### Adjusting biaxial strain in the (10-10) plane to reach a chosen density in Al4C3 (R-3m)

This search varies the biaxial strain in the (10-10) plane for Al4C3 (R-3m). The target density is 3.081 g/cm³, within 0.007 g/cm³. Each run is a calculation with r2SCAN in VASP. Only the settings -3, -2, -1 and 0 % can be computed.

Start at 0 %. The run gives 2.988 g/cm³.

The value so far is too low. Since stretching a crystal usually lowers its density, the next setting is -2 %. It gives 3.079 g/cm³.

This is close enough. The search stops.